# Searching crystals of space group P3m1 for a desired bulk modulus

We searched 11 crystals of space group P3m1 for a bulk modulus of 87 GPa (within 9 GPa). The bulk modulus of each candidate was computed in turn with PET-OMAD-S in UPET. Earlier calculations give the volume per atom for every candidate, as summarised in the following table.

\begin{tabular}{lr}
\hline
candidate & volume per atom (Å³) \\
\hline
Zr3Ta2MoC6 & 11.59 \\
HfTiTaN3 & 10.39 \\
Ga3InB2Sb6 & 25.52 \\
GaInAsN & 18.65 \\
Si3Sn5 & 28.62 \\
CsKSn2P2 & 30.57 \\
RbGaSbH & 25.67 \\
TiWSeS & 15.03 \\
Al3SbAsP & 23.92 \\
B3Sb2As & 16.39 \\
YSc2Al3N6 & 10.21 \\
\hline
\end{tabular}

For crystals of space group P3m1, earlier results indicate that the bulk modulus is mostly lower where the volume per atom is larger. We rely on this when choosing candidates. We begin with RbGaSbH, whose bulk modulus comes out at 27 GPa. To bring the result up, we pick a crystal with a smaller volume per atom, namely GaInAsN (18.65 Å³), and obtain 88 GPa. This meets the target of 87 GPa within the tolerance, so the search ends with this crystal.